### Screening crystals of space group P3m1 by maximum atomic spin moment

I looked for one of 10 crystals of space group P3m1 with a maximum atomic spin moment of 2.606 μB within 0.100 μB, calculating the candidates one by one with RPBE in SIESTA. The crystal structures themselves come from an earlier relaxation with PBEsol.

For each candidate, the density of states near the Fermi level is known from earlier work, and I've listed it below.

| candidate | DOS within 0.2 eV of the Fermi level (states/eV per atom) |
|---|---|
| MgCo3O4 | 0.6 |
| NiCuAg | 0.6 |
| CoCuAg | 0.8 |
| MnSnBiN | 0.5 |
| MgCu3O4 | 0.9 |
| CoNiCu | 1.0 |
| MnSnPN | 0.5 |
| CoNiPd | 1.2 |
| MnSnAsN | 0.3 |
| AlCoRh | 0.9 |

For crystals of space group P3m1, previous results suggest that where the density of states near the Fermi level is higher, the maximum atomic spin moment is mostly smaller. I let that guide the search.

AlCoRh was calculated first and gave a maximum atomic spin moment of 1.051 μB.

That is too low, so the next candidate had a lower density of states near the Fermi level: MnSnBiN, at 0.5 states/eV per atom. It gave 3.955 μB.

Too high, so I moved to a crystal with a higher density of states near the Fermi level, namely MgCo3O4 (0.6 states/eV per atom), which gave 2.580 μB.

So this is the crystal in question, and the search ended after three runs.